The task is to find, among 9 films with (001) faces, one with an electron affinity of 2.3 eV (within 0.1 eV). Candidates are calculated one by one using PBE in the unnamed plane-wave code. From earlier calculations, we already know the mean nearest-neighbour distance of every candidate. The table lists them.

```
candidate     crystal structure    film  mean nearest-neighbour distance (Å)
RbBiO2(001)                C2/c   7.6 Å                                2.288
GeSnO4(001)              P2_1/c   5.1 Å                                1.858
SnF2(001)              P4_12_12  19.3 Å                                2.106
SiGeN2O(001)               P2_1   9.7 Å                                1.709
MgGeO3(001)                C2/m  11.5 Å                                1.809
PbSeO3(001)              P2_1/m  19.2 Å                                1.884
PbSe(001)             rock salt  15.6 Å                                2.977
Al2O3(001)                 C2/m  16.5 Å                                1.784
RbF(001)              rock salt  23.0 Å                                2.846
```

Earlier results for films with (001) faces show that those with a larger mean nearest-neighbour distance mostly have a smaller electron affinity. We use this to choose the next candidate.

We start with SiGeN2O(001) and get 3.9 eV.

That is too high, so next is a crystal with a larger mean nearest-neighbour distance. This is RbBiO2(001), at 2.288 Å, and it gives 2.3 eV.

This is the one. No further candidates are needed.